The search concerned 16 crystals that contain hafnium. A longitudinal speed of sound of 3.858 km/s, with a tolerance of 0.200 km/s, was to be found, and the candidates were calculated one at a time at the PET-OMat-S level with UPET. The table below gives the previously known mean atomic mass of each candidate.

```
candidate   structure  mean atomic mass (u)
HfV3C4           C2/m                  47.4
Zr2HfO6            C2                  50.8
HfSiC2             Pm                  57.6
Zr2HfTiN4        Pmm2                  58.1
HfW              Cmmm                 181.2
ZrHf6C4N3         R3m                  89.4
HfTiVN3          I4mm                  53.2
Hf3Ti2CrN6         Pm                  63.9
HfTi3NbN5        I4mm                  48.5
HfTaSi2        P4/mmm                 103.9
HfTi2C3         P-3m1                  51.7
HfTi7Si8           Pm                  46.1
HfFeCo3Ni3       P4mm                  73.4
HfNiRu2Si4         Pm                  69.0
ZrHf2Ti2N5        R3m                  61.4
Hf2MoCN2         Imm2                  82.2
```

In earlier results for crystals that contain hafnium, candidates with a higher mean atomic mass mostly showed a lower longitudinal speed of sound. The search is directed accordingly. For HfTaSi2, calculated first, the result was 4.561 km/s. A result above the target was obtained, so HfW was selected, having a higher mean atomic mass of 181.2 u. The calculation gave 3.730 km/s. The target of 3.858 km/s is thus met within the tolerance, and the search is concluded after two runs.